**Selecting one of the crystals that contain zinc by its formation energy**

The question is which of the 12 crystals that contain zinc reaches a formation energy of -1.3293 eV/atom within 0.0600 eV/atom. Each candidate gets its own calculation with MACE-MPA-0 in MACE 0.3.16.

For each candidate, the mean nearest-neighbour distance is already known from earlier calculations. The values follow.

```
candidate    structure  mean nearest-neighbour distance (Å)
ZnHg2Se2S           Cm                               2.4867
Zn2CuO3             Cm                               1.9854
ZnAl4CdO8         C2/m                               1.8876
ScZnAuC2         P-4m2                               2.2584
Zn4Ge3SnO12         Cm                               1.8360
Zn5PbSe6          P3m1                               2.5255
ZnHg2Te3          Imm2                               2.7531
ZnSiH2O4            Pm                               1.3724
ZnGeO2            R-3m                               2.2377
ZnCuO2           P-4m2                               1.9865
ZnCdO2            Cmmm                               2.0523
Zn3TeSeS          P3m1                               2.4553
```

Among crystals that contain zinc, those with a larger mean nearest-neighbour distance mostly have a higher formation energy. Earlier results show this. The search uses it.

1. Zn3TeSeS goes first and gives -0.6289 eV/atom.
2. The result is above the target, so a crystal with a smaller mean nearest-neighbour distance comes next. This is ZnCdO2, with 2.0523 Å. Its result is -1.3249 eV/atom.

This is the crystal sought. The search took two runs.